This search asks which strain along [001] under uniaxial stress gives Al3InP4 (P-43m) a transverse strain of -0.36 %, with a tolerance of 0.03 %. The answer comes from a series of calculations with PBEsol in GPAW. Only -1, -0.5, +0.5 and +1 % are available as settings for the runs, and any answer must be chosen from among them.

We begin with a first run at +0.5 %, which gives -0.17 %. With a value that is too high, we can use what physics tells us to pick the next setting. In this case a crystal that is stretched in one direction usually shrinks across it, which points toward +1 %, and that setting gives -0.34 %. The result lies within the tolerance, which means the search is finished. Reaching -0.36 % took two runs.